The task is to find the share of Nb replaced by W at which the lattice parameter c of NbVC (P3m1) reaches 4.570 Å, to within 0.009 Å. Calculations with r2SCAN in GPAW are used to answer it. For this study, calculations are possible at 0, 33.3, 66.7 and 100 % and at no other setting.

The first run, at 0 %, gives 4.754 Å. Because the first setting was at the edge of the range and its value was too high, the remaining settings all lie in one direction. 66.7 % follows and returns 4.625 Å.

A straight line through the last two runs suggests 95 %. The nearest setting that can be used is 100 %, giving 4.569 Å. That is within tolerance. The required setting is 100 %, giving 4.569 Å against a target of 4.570 Å, found in three runs.